Which of 11 crystals of three elements has an effective hole mass of 0.45 mₑ, within 0.02 mₑ? The effective hole mass is calculated for one candidate at a time with GLLB-SC in GPAW. The structures used here come from an earlier relaxation with r2SCAN.

The table below lists the minimum direct gap of each candidate, as known from earlier calculations.

```
candidate	minimum direct gap (eV)
RbPbBr3 (cubic perovskite)	2.92
Ge2N2O (Cmc2_1)	4.90
Si3Ge5Sn2 (Imm2)	0.64
Ge2Bi2Se5 (Cm)	0.97
Mg2TeSe (R-3m)	2.67
Si4GeSn (Imm2)	0.66
MgHfSe3 (R-3)	2.85
Zn2CdTe3 (C222_1)	1.66
SnSeS (I2_12_12_1)	3.00
GaAlAs2 (R3m)	1.55
BaAsH (R3m)	2.24
```

For crystals of three elements, previous results link the two properties. A larger minimum direct gap usually comes with a larger effective hole mass. This guides the choice.

For Zn2CdTe3, the first candidate, the calculation yields 0.20 mₑ. This is too low, so a crystal with a larger minimum direct gap comes next. It is MgHfSe3, with a minimum direct gap of 2.85 eV, and it gives 0.45 mₑ. With this result the target is met within the tolerance. This crystal is the answer, and the search took two runs.